### Finding the pressure that gives Cd (hcp) a target minimum optical phonon frequency

The minimum optical phonon frequency of Cd (hcp) should come to 51.19 cm⁻¹, within 0.40 cm⁻¹. Runs with PBEsol in the unnamed plane-wave code search for the pressure that gives it. Calculations can be done at 0, 1, 2, 3 and 4 GPa and at no other settings.

At 2 GPa, the first run gives 47.30 cm⁻¹. Too low. One run gives no direction, so the second is at 3 GPa, giving 49.27 cm⁻¹. A straight line through the two latest runs hits the target at about 4.0 GPa. At 4 GPa, the nearest available setting, the result is 51.13 cm⁻¹. This meets the target of 51.19 cm⁻¹ within tolerance, and no further runs are needed.

In order of execution, the runs described above were:

```
pressure (GPa)  min. optical phonon at Γ (cm⁻¹)
2                                         47.30
3                                         49.27
4                                         51.13
```